This part of the report searches for the pressure that gives ScAlMgO4 (R3m) a band gap of 4.389 eV, within 0.010 eV, based on calculations with PBE in CP2K. For the structures, I used geometries that had been relaxed earlier with PBEsol. Only the settings 0, 2, 4 and 8 GPa were available for the runs.

I started with a run at 2 GPa, which gives 4.459 eV. Since the value is too high and a single run cannot tell which direction to move in, a second run at 0 GPa was needed, and it gives 4.385 eV. As this falls within the allowed deviation from 4.389 eV, the search stopped here, having taken two runs in total. Interpolation between the runs places exactly 4.389 eV at roughly 0.11 GPa.